**The biaxial strain in the (0001) plane required for a given maximum zone-centre phonon frequency without LO shift of Ge2Sb2Te5 (P-3m1)**

The maximum zone-centre phonon frequency without LO shift of Ge2Sb2Te5 (P-3m1) depends on the biaxial strain in the (0001) plane. The setting at which it reaches 153.9 cm⁻¹, within 0.6 cm⁻¹, is located here by calculations with rVV10 in the unnamed code. The available settings are restricted to -1.2, 0, +1.2 and +2.4 %, and no intermediate values can be computed.

The initial run is made at 0 %. It gives 157.7 cm⁻¹. Being too high, this value calls for a second run, since the direction of change cannot be inferred from one result. At +2.4 % the value is 149.8 cm⁻¹. A linear estimate from the last two results places the target near +1.2 %. The run is therefore made at +1.2 %, the closest setting available, and yields 153.7 cm⁻¹. The deviation from the target is within the tolerance, and the search ends here.

The runs described above are listed below in the order in which they were carried out.

\begin{tabular}{lr}
\hline
strain (\%) & max. phonon at Γ, no LO shift (cm⁻¹) \\
\hline
0 & 157.7 \\
2.4 & 149.8 \\
1.2 & 153.7 \\
\hline
\end{tabular}